We look for the crystal among 9 crystals of space group Pm-3m whose density of states near the Fermi level is 0.44 states/eV per atom, within 0.01 states/eV per atom, and calculate the density of states near the Fermi level of one candidate at a time with PBE+rVV10L in VASP 6.6.1.

The table below collects the mean nearest-neighbour distance of every candidate, taken from earlier calculations.

```
candidate  mean nearest-neighbour distance (Å)
CdNi3N                                    2.08
Bi                                        3.26
Ge                                        2.71
Ti3InN4                                   2.19
As                                        2.72
ZnNi3N                                    2.03
Mn3RhN                                    2.03
InNi3N                                    2.09
ZrRu3C                                    2.21
```

The choice follows a trend from earlier results for crystals of space group Pm-3m: those with a larger mean nearest-neighbour distance mostly have a lower density of states near the Fermi level.

The search starts with Ti3InN4, whose density of states near the Fermi level comes out at 0.49 states/eV per atom.

Since the value is too high, the search moves to Ge, whose mean nearest-neighbour distance is larger at 2.71 Å. Its result is 0.48 states/eV per atom.

Too high, so we pick a crystal with a larger mean nearest-neighbour distance. The choice is As, at 2.72 Å, which gives 0.44 states/eV per atom.

With this result, the search has found the crystal it looks for.